Using PBE in GPAW, we calculate the density of states near the Fermi level of 13 crystals that contain barium one by one until a value of 0.111 states/eV per atom, within 0.020 states/eV per atom, turns up.

The mean atomic mass of each candidate is already known and listed below:

| candidate | structure | mean atomic mass (u) |
|---|---|---|
| Ba2MnCrO6 | P-3m1 | 47.76 |
| BaNa2SnO4 | P-6m2 | 45.75 |
| BaAl2 | cubic Laves | 63.76 |
| BaCuSnTe4 | I-4 | 118.57 |
| BaSrAl7Ge | P4mm | 48.65 |
| Ba2TiMoO6 | P4/mmm | 51.45 |
| BaNi2GePb | I4mm | 106.91 |
| BaFeCO2 | P4/mmm | 47.44 |
| Ba2Hf2N3F3 | P4mm | 73.07 |
| BaCuO2 | Cmcm | 58.22 |
| BaSrNb2O6 | P4/mmm | 50.68 |
| Ba2AlAs | Amm2 | 94.14 |
| BaSbBr | Fmmm | 113.00 |

For crystals that contain barium, earlier results show that the density of states near the Fermi level is mostly higher where the mean atomic mass is higher. We let this guide the search.

First up is BaSrAl7Ge, which gives 0.346 states/eV per atom.

That result is too high, so a crystal with a lower mean atomic mass comes next: BaNa2SnO4, whose mean atomic mass is 45.75 u. It gives 0.100 states/eV per atom.

With 0.100 states/eV per atom, BaNa2SnO4 is close enough to 0.111 states/eV per atom, and the search ends after two runs.